Using CP2K with rev-vdW-DF2, we search for the biaxial strain in the (001) plane at which the strain normal to the plane of CsSnI2Br (P4/mmm) equals 0.439 %, allowing 0.040 %. Runs can be performed at -1.5, -0.75, +0.75 and +1.5 %, but not at any intermediate setting.

The first calculation, at -0.75 %, yields 0.209 %. The value we have is too low, and a crystal that is stretched in a plane usually gets thinner across it. This places the next run at -1.5 %, which returns 0.425 %. The result falls within the tolerance, and no further runs are needed.